The aim is to identify which of 14 crystals that contain chlorine has a minimum direct gap of 5.456 eV, within 0.200 eV. The minimum direct gap is calculated for one candidate at a time with PBE+D3(BJ) in CP2K. Earlier calculations provide the formation energy for every candidate, as shown below.

| candidate | structure | formation energy (eV/atom) |
|---|---|---|
| Ba2SnPbCl8 | P4mm | -1.9062 |
| Cs3BiCl6 | Fm-3m | -1.7393 |
| BaCl2 | P-62m | -2.7941 |
| GaCuCl4 | P2/m | -0.9402 |
| BaSnNCl | R3m | -0.8991 |
| ZnPbNCl | P3m1 | -0.2066 |
| SrCl2 | fluorite | -2.6489 |
| Li2ClF | P4/mmm | -2.3509 |
| Cs3TlCl6 | Fm-3m | -1.6075 |
| NaAgCl2 | R-3m | -1.2431 |
| KNa2SbCl6 | P4/m | -1.4435 |
| ZnHgCl4 | P-4m2 | -0.9638 |
| CaMg2Cl6 | C2/m | -2.1332 |
| MgB2Cl8 | P-3m1 | -1.0735 |

Among crystals that contain chlorine, a higher formation energy has mostly been found together with a smaller minimum direct gap in earlier results, and the search is guided accordingly.

A first calculation for CaMg2Cl6 gave a minimum direct gap of 5.089 eV. As the last result is too low, SrCl2, with a lower formation energy (-2.6489 eV/atom), was calculated next and gave 5.552 eV. This crystal reproduces 5.456 eV within the tolerance and is therefore the one that was looked for.